Calculations with PBE in VASP are used to find which of 13 crystals that contain antimony reaches a mean nearest-neighbour distance of 2.0769 Å, within 0.0200 Å. We go through the candidates one by one.

We start from what is known. The following table lists the mean atomic mass of each candidate.

```
candidate	structure	mean atomic mass (u)
Ga3SbAsP	Imm2	72.8
GaIn2Tl2Sb5	Imm2	131.7
AlGa2InSbAs3	R3m	78.5
AlGaInSb2As	Cm	88.3
Al4SbAs2P	P-42m	51.3
CsSbSe2	P2/c	103.2
Cu5AgSb2	Amm2	83.6
TiCuSb	P6_3/mmc	77.7
KSbSe2	P2/c	79.7
Na2CuSbO4	P-6m2	36.9
Zn5Sb	R32	74.8
K3Au3Sb2	R-3m	119.0
Al12Sb2AsP9	Cm	38.4
```

Among crystals that contain antimony, a higher mean atomic mass has mostly gone with a larger mean nearest-neighbour distance in earlier results. This helps us decide which candidate to try. The first candidate is Zn5Sb, which gives 2.6676 Å. We are above the target, so the next crystal should have a lower mean atomic mass. Na2CuSbO4 fits, with 36.9 u, and gives 2.0758 Å. Na2CuSbO4 gives 2.0758 Å, and the target is met. In all, two runs were needed.